Goal: find the biaxial strain in the (001) plane at which Hg5Te3Se2 (C2) has an in-plane stress of −0.6 GPa, within 0.1 GPa. We use SevenNet-0 calculations in SevenNet 0.13.0. The data set covers -3, -1.5, +1.5 and +3 % and no other settings.

Run 1 is at −3 %. The result is −0.9 GPa. Because more stretching needs more tensile stress, a value that is too low calls for a move to −1.5 %. The run with −1.5 % gives −0.4 GPa. No setting meets the target. −3 % and −1.5 % are neighbours, and the target of −0.6 GPa lies between their results. Neither result is within the tolerance. The closest is −1.5 %, with −0.4 GPa. A straight line between the two results reaches −0.6 GPa at about −2.1 %.